## Which pressure brings LaB6 (Pm-3m) to the desired mean nearest-neighbour distance

I looked for the pressure at which LaB6 (Pm-3m) has a mean nearest-neighbour distance of 1.851 Å, allowing 0.001 Å either way, using MACE-MPA-0 in MACE. Runs are possible only at the following settings: 0, 2, 4, 6 and 8 GPa.

A first run at 0 GPa gave a value of 1.871 Å. With the result too high, I relied on the fact that pressure usually brings the atoms closer together. That points towards 4 GPa, which gave 1.857 Å. Drawing a straight line through the last two results, one arrives at about 5.7 GPa. The closest setting available is 6 GPa, and it gave 1.850 Å. With this result the target is met within the tolerance, after three runs.

I have collected all of these runs in the following table, in chronological order.

| pressure (GPa) | mean nearest-neighbour distance (Å) |
|---|---|
| 0 | 1.871 |
| 4 | 1.857 |
| 6 | 1.850 |